Runs at different values of the biaxial strain in the (001) plane were performed with PBE in GPAW in order to bring the in-plane stress of NiPt3Si2Ge2 (Pm) to 2.9 GPa, within 0.5 GPa. The set of settings for which runs are possible is limited to -2.4, -1.2, +1.2 and +2.4 %.

The first calculation, at −2.4 %, gives −5.7 GPa.

Because more stretching needs more tensile stress, and the current value is too low, the search was moved to +1.2 %. There, 2.6 GPa was obtained.

This result meets the target within the tolerance. The search was accordingly concluded, two runs having been made in all.